# Required share of P replaced by Sb for a target band gap in Al2AsP (R3m)

For Al2AsP (R3m), which share of P replaced by Sb gives a band gap of 0.844 eV within 0.050 eV? Calculations with r2SCAN in VASP answer this. The input structures had already been relaxed using PBE. The calculations cover 0, 33.3, 66.7 and 100 %. No other settings are available.

Run 1 at 33.3 % gives 1.598 eV. Too high. The direction is not yet known. A probe at 100 % gives 0.821 eV. The result is close enough to 0.844 eV. The search ends here, after two runs.